### Share of Ba replaced by Sr and the lattice parameter a of BaIF (P4/nmm)

This section determines the share of Ba replaced by Sr at which the lattice parameter a of BaIF (P4/nmm) reaches 4.3828 Å, within 0.0200 Å, using PBE calculations in ABINIT. Calculations are available only at the settings 0, 25, 50, 75 and 100 %.

A first calculation at 50 % yields 4.4308 Å. This value is too high, and a single run does not show which direction to take, so a second run is made at 100 %. It gives 4.2544 Å. A straight line through the last two runs reaches the target at about 64 %. The nearest available setting is 75 %, which gives 4.3360 Å. The search ends without a setting that satisfies the tolerance. The results for 50 % and 75 %, adjacent among the available settings, bracket the target of 4.3828 Å without falling within the tolerance of it. The closest result is 4.3360 Å, obtained with 75 %. A straight line between the two results meets the target near 63 %.

The following table gives all runs in the order in which they were carried out.

```
share replaced (%)   a (Å)
50                  4.4308
100                 4.2544
75                  4.3360
```